The task: find the strain along [100] under uniaxial stress that gives AlBN2 (Pmc2_1) a volume per atom of 8.117 Å³, within 0.008 Å³. We calculate with r2SCAN in GPAW. We restrict the search to the settings we can compute, which are 0, +1, +2 and +3 %.

At 0 % the calculation gives 8.058 Å³.

Physics points the way here: stretching a crystal usually gives it more volume. With the value too low, we pick +1 %. The result is 8.113 Å³.

The result is within the tolerance, so no further run is needed.